This search looks for the pressure that brings the density of Ni7Si2Ge2 (P3m1) to 8.25 g/cm³. A deviation of up to 0.02 g/cm³ is accepted. All runs use r2SCAN in VASP. Calculations could be carried out at 0, 3, 6 and 9 GPa and at no other settings.

At 0 GPa, the calculation yields 7.89 g/cm³. The value obtained so far is too low. Since pressure raises the density, the search moves to 6 GPa. This run gives 8.13 g/cm³.

A straight line through the last two runs reaches the target at about 9.0 GPa. The nearest available setting is 9 GPa. It gives 8.24 g/cm³. The tolerance is met, and the search stops after three runs.

The following table repeats each run from the text above in sequence.

| pressure (GPa) | density (g/cm³) |
|---|---|
| 0 | 7.89 |
| 6 | 8.13 |
| 9 | 8.24 |